Searching crystals that contain calcium for a chosen band gap

Using PBE in VASP 6.6.1, we will calculate the band gap of 12 crystals that contain calcium one by one until we find one at 2.55 eV, allowing a deviation of 0.10 eV.

From earlier calculations we already know the formation energy of each candidate. The table lists them.

\begin{tabular}{lrr}
\hline
candidate & structure & formation energy (eV/atom) \\
\hline
CaPdSO & Pmmm & -1.15 \\
CaLaBi2O6 & Fm-3m & -1.62 \\
CaScSiH & P-6m2 & -0.43 \\
CsRbCa2Y2Te6 & C2/m & -1.33 \\
BaCaBi2Sb2 & Cm & -0.51 \\
CaIn10Hg & P6/mmm & 0.01 \\
CaTi2PbO6 & Pmm2 & -2.74 \\
Ca2ZrTiO6 & Amm2 & -3.16 \\
CaMnSnO4 & Imma & -1.96 \\
Ca2ScTaO6 & Pmm2 & -3.09 \\
KCaCl3 & cubic perovskite & -2.23 \\
SrCaTi2O6 & I4mm & -3.14 \\
\hline
\end{tabular}

Earlier results for crystals that contain calcium show that those with a higher formation energy mostly have a smaller band gap. We can use this to guide the choice. We begin with CaMnSnO4. Its calculated band gap is 0.00 eV. This is too low, so a crystal with a lower formation energy is taken next: Ca2ZrTiO6, with -3.16 eV/atom. It gives 3.00 eV. Using a straight line through the two latest results, the estimate is a formation energy of about -2.98 eV/atom. Of the candidates left, Ca2ScTaO6 (-3.09 eV/atom) is closest, and its result is 2.91 eV. Because the result is too high, we choose CaTi2PbO6, whose formation energy of -2.74 eV/atom is higher. Its result is 2.32 eV. After four runs, it is time to take stock. The rule behind the search, together with the results we have, places the wanted formation energy between -3.09 eV/atom and -2.74 eV/atom. No candidate that is still untried lies in that range. Of everything computed, CaTi2PbO6 came nearest, at 2.32 eV.